Goal: find which of 14 crystals of four elements has a bulk modulus of 21 GPa, within 1 GPa. Candidates are calculated one at a time with rev-vdW-DF2 in CP2K. For each candidate, the mean nearest-neighbour distance from earlier calculations is listed below.

| candidate | mean nearest-neighbour distance (Å) |
|---|---|
| ZrHfSe2S2 (P3m1) | 2.595 |
| CsRbCd2Br6 (Fm-3m) | 3.000 |
| Ge2Sn2TeSe3 (Pm) | 2.732 |
| TiPtSe2S2 (P2/m) | 2.471 |
| TaWSe2S2 (P-6m2) | 2.514 |
| WMoTe2S2 (P-6m2) | 2.591 |
| GeBiSbTe4 (R3m) | 3.063 |
| CaYSbS (P4/mmm) | 2.982 |
| Ag2PbPI (P3m1) | 2.714 |
| SrCaAsCl (Pmmm) | 2.923 |
| TaPtSnS6 (P3m1) | 2.494 |
| Ag2PbSbI (P3m1) | 2.922 |
| K2Pb2SbP (P3m1) | 3.064 |
| ZrNbCN (P4/mmm) | 2.258 |

The choice is guided by earlier results for crystals of four elements: there, a larger mean nearest-neighbour distance mostly means a lower bulk modulus.

Run 1, GeBiSbTe4: 34 GPa. Since the value is too high, we pick K2Pb2SbP, whose mean nearest-neighbour distance is larger at 3.064 Å. The result is 21 GPa. This crystal fits the target within tolerance, so the search stops here.